Among 10 crystals with the rutile structure, the one with a density of 7.092 g/cm³, within 0.300 g/cm³, was sought by calculating one candidate after another with PET-MAD-S 1.6 in UPET 0.3.1. Known values of the mean atomic mass for all candidates are collected in the following table.

| candidate | mean atomic mass (u) |
|---|---|
| RuSe2 | 86 |
| IrSe2 | 117 |
| Li2O | 10 |
| CaF2 | 26 |
| ZrO2 | 41 |
| Zr2N | 65 |
| WO2 | 72 |
| RhO2 | 45 |
| Ag2B | 76 |
| CdF2 | 50 |

The choice of candidates was guided by a trend seen earlier for crystals with the rutile structure: where the mean atomic mass is higher, the density is mostly higher as well.

1. The first calculation, for IrSe2, gives a density of 9.466 g/cm³.
2. To bring the value down, the search moves to a lower mean atomic mass and takes RuSe2 (86 u), which gives 7.052 g/cm³.

That matches 7.092 g/cm³ within the tolerance, so this crystal is the one being looked for.